Search among crystals of 5 elements for a target volume per atom

This search covers 9 crystals of 5 elements. The target is a volume per atom of 21.37 Å³, within 0.30 Å³, calculated with HSE06 in the unnamed code for one candidate at a time. The table below gives the known mean atomic mass of every candidate.

| candidate | structure | mean atomic mass (u) |
|---|---|---|
| CdCu2SnSe2S2 | Fmm2 | 72.5 |
| CdCu2PbTeS3 | Cm | 83.8 |
| Y4Cu4SeS3O4 | I4mm | 53.1 |
| Ba2SrCaAg4Bi4 | C2/m | 139.1 |
| Ga2CuAgTe2S2 | C2 | 78.8 |
| CdCu2SiSe2S2 | Fmm2 | 61.2 |
| Ag3TeC3S2N3 | Cm | 49.4 |
| GaAg2BSe3S | P1 | 70.7 |
| Cu4SeC4S3N4 | R3m | 33.3 |

The choice is guided by earlier results for crystals of 5 elements: in these, a higher mean atomic mass mostly accompanies a larger volume per atom.

The calculation for CdCu2SnSe2S2, the first candidate, gives a volume per atom of 23.13 Å³. Since the result is too high, CdCu2SiSe2S2 is chosen next for its lower mean atomic mass of 61.2 u. The result is 21.03 Å³. The last two results, joined by a straight line, point to a mean atomic mass near 63.0 u. The closest remaining candidate, GaAg2BSe3S (70.7 u), gives 21.22 Å³. This crystal fulfils the requirement. No further candidates are examined.